For ZrHfGe2O8 (Pmmm), the biaxial strain in the (001) plane that gives a band gap of 1.10 eV, within 0.02 eV, is sought with PBE calculations in the unnamed code. Only the settings -1, 0, +1 and +2 % are available for runs.

The search starts at +1 % and gets 0.80 eV.
The value falls short of the target, and the right direction is not yet clear. At +2 %, the result is 0.65 eV.
A linear estimate from the last two runs puts the target near -1.0 %. The closest setting, -1 %, yields 1.10 eV.
That is close enough to 1.10 eV, within tolerance, so no further run is made.